Finding the biaxial strain in the (100) plane that gives Sc2Ge2O7 (C2/m) the wanted density

To find at which biaxial strain in the (100) plane the density of Sc2Ge2O7 (C2/m) comes to 4.07 g/cm³, within 0.01 g/cm³, we ran calculations with optB88-vdW in CP2K. Calculations can be run only at the following settings: -3, -1.5, 0, +1.5 and +3 %.

A first run at 0 % gives 4.11 g/cm³.

The value so far is too high. Since stretching a crystal usually lowers its density, the next run moves to +1.5 %, which gives 4.05 g/cm³. The target of 4.07 g/cm³ falls between the results of neighbouring settings 0 % and +1.5 %. Neither of these is within the tolerance, and there is no setting in between, so the search stops here. The closer of the two is +1.5 %, with 4.05 g/cm³. On a straight line between the two results, 4.07 g/cm³ would be reached at about +1.0 %.